Finding the biaxial strain in the (001) plane that gives MgAlNi6C2 (P4/mmm) the density I want

To find the biaxial strain in the (001) plane at which MgAlNi6C2 (P4/mmm) has a density of 6.87 g/cm³ (within 0.02 g/cm³), I ran a series of PET-OMAD-S calculations with UPET. The calculations can only be done at -1.5, 0, +1.5 and +3 %, not at values in between.

Starting at +3 %, the calculation yields 6.44 g/cm³. The value so far is too low, and since stretching a crystal usually lowers its density, the next setting to try is +1.5 %, which gives 6.58 g/cm³.

Following a linear estimate based on the last two runs, the target lies near -1.6 %. The nearest available choice, -1.5 %, gives 6.86 g/cm³. This is close enough to the target of 6.87 g/cm³, and the search ends after three runs.